Among 12 films with (11-20) faces, a crystal with an ionisation energy of 4.55 eV, within 0.06 eV, is sought. Each ionisation energy comes from a revPBE+D3(BJ) calculation in VASP, done one candidate after another. PBE was used beforehand to relax the crystal structures. From earlier calculations, the band gap is known for every candidate:

| candidate | crystal structure | film | band gap (eV) |
|---|---|---|---|
| AlGaInAs3(11-20) | P3m1 | 4.2 Å | 1.8 |
| Ge3Sn(11-20) | R3m | 6.4 Å, H-capped | 1.0 |
| MgCdSeS(11-20) | R3m | 8.4 Å | 2.3 |
| GaIn2SbAs2(11-20) | P3m1 | 8.8 Å | 0.8 |
| Cd2SeS(11-20) | P3m1 | 6.4 Å | 1.9 |
| MgZnSeS(11-20) | P3m1 | 12.1 Å | 2.5 |
| Zn2SeS(11-20) | R3m | 5.9 Å | 2.2 |
| AlInAs2(11-20) | R3m | 6.3 Å | 0.5 |
| In2SbP(11-20) | R3m | 8.9 Å | 0.9 |
| CaAl2Ge2(11-20) | P-3m1 | 4.2 Å | 0.8 |
| AlGaCu2O4(11-20) | P-3m1 | 7.4 Å | 0.9 |
| AlBAs2(11-20) | R3m | 9.3 Å | 0.5 |

The choice is guided by earlier results for films with (11-20) faces: those with a larger band gap mostly have a higher ionisation energy.

1. The search begins with CaAl2Ge2(11-20), which gives 4.28 eV.
2. Since the result is too low, Ge3Sn(11-20) is chosen for its larger band gap (1.0 eV). It gives 4.60 eV.

Here the result falls within the tolerance, identifying this crystal as the one looked for.